## Crystals of four elements: looking for a given Debye temperature

Using SevenNet-l3i5 in SevenNet, we calculate the Debye temperature of candidates from a set of 13 crystals of four elements, one at a time, until one lies within 10 K of 269 K. For each candidate, the mean nearest-neighbour distance is known from previous calculations:

| candidate | mean nearest-neighbour distance (Å) |
|---|---|
| In2CdSnO6 (P-6m2) | 2.0981 |
| Li4ZrS3O (Cmc2_1) | 2.1821 |
| K2TaBiO6 (Amm2) | 2.1622 |
| NaLi3B4O8 (P1) | 1.5300 |
| GaCuHg2S4 (Ama2) | 2.3858 |
| Ca2ZnCdSe4 (P4/mmm) | 2.8973 |
| GaInFeO4 (R3m) | 2.0227 |
| Zn3CdSe2S2 (P3m1) | 2.4440 |
| Li4SnS3O (Cmc2_1) | 2.1603 |
| Sc2AlIn3N6 (Pm) | 2.2228 |
| NiCuAgPd (Cm) | 2.6527 |
| Cs2HfI3Br3 (R3m) | 3.0375 |
| MnCoNi3Pt3 (P-4m2) | 2.5823 |

Earlier results for crystals of four elements show that those with a larger mean nearest-neighbour distance mostly have a lower Debye temperature. We use this to guide the choice.

1. The search begins with K2TaBiO6. Its Debye temperature is 432 K.
2. The value is above the target, so we go to a larger mean nearest-neighbour distance. NiCuAgPd, with 2.6527 Å, gives 298 K.
3. From a straight line through the last two results, the target should sit at a mean nearest-neighbour distance of about 2.7589 Å. Ca2ZnCdSe4, with 2.8973 Å, is the nearest remaining candidate and gives 267 K.

That matches the target within the tolerance, and the search ends with this crystal.